The question here is at which biaxial strain in the (0001) plane the Fermi velocity of CrNi3 (R-3m) reaches 2.62 ×10⁵ m/s, within 0.02 ×10⁵ m/s, and we answer it with PBE calculations in VASP. The calculations can only be carried out at -3.6, -2.4, -1.2 and 0 %, so the answer has to come from among these settings.

A first run at 0 % comes out at 2.40 ×10⁵ m/s. The first run used the setting at the very end of the range, and its result came out too low. That leaves only the settings on one side of it, so the next run used -1.2 %, which gave 2.49 ×10⁵ m/s.

The linear estimate from the last two runs is about -2.9 %. The closest setting we can use is -2.4 %, which yields 2.58 ×10⁵ m/s. Since the last run approached the target without reaching it, we move on to -3.6 % and obtain 2.68 ×10⁵ m/s. Between the neighbouring settings -3.6 % and -2.4 % the result passes the target of 2.62 ×10⁵ m/s, yet neither of them lands within the tolerance. The closest we can get is -2.4 %, which gives 2.58 ×10⁵ m/s. A linear estimate between the two places the target at about -2.9 %.